Goal: among 15 crystals that contain zinc, find one with a band gap of 1.4 eV, within 0.2 eV. Band gap is calculated one candidate at a time with HSE06@PBE in GPAW 26.7.0. Structures were relaxed beforehand with PBEsol. Known mean atomic mass for each candidate:

```
candidate	mean atomic mass (u)
Zn6AlGa2BN8 (P1)	37.9
ZnBe3O4 (Pm)	19.6
Zn2AsHO5 (P-1)	31.9
Zn2CdHgSe2S2 (Pm)	83.2
MgZn7O8 (Pm)	38.1
Zn2GeSnP4 (I-4)	55.7
Zn2In2O5 (P6_3/mmc)	48.9
MgZnAl4O8 (F-43m)	23.3
KLuZnH6 (P3m1)	31.7
Zn3Cd2HgSe6 (P3m1)	91.3
ZnSi2O5 (Cmcm)	25.2
NaZnP (half-Heusler)	39.8
Rb2ZnCdH4I6O2 (P1)	71.6
MgZnGeSnO6 (R3)	37.7
Zn6Te3Se2S (Pm)	80.4
```

Guide for the selection: in earlier results for crystals that contain zinc, mean atomic masses and band gaps mostly move in opposite directions. Starting with Zn2In2O5, the band gap comes out as 2.5 eV. Result too high. Next candidate Zn2GeSnP4, mean atomic mass 55.7 u, higher than before. Result 1.8 eV. This is too high, so a crystal with a higher mean atomic mass comes next: Rb2ZnCdH4I6O2, whose mean atomic mass is 71.6 u. It gives 3.7 eV. Rb2ZnCdH4I6O2 breaks the rule of thumb. Other factors besides mean atomic mass matter here. Result too high. Next candidate Zn3Cd2HgSe6, mean atomic mass 91.3 u, higher than before. Result 1.1 eV. Linear estimate: mean atomic mass near 89.0 u. Zn2CdHgSe2S2, at 83.2 u, is nearest among those left and gives 1.4 eV. Target met. This crystal ends the search after five runs.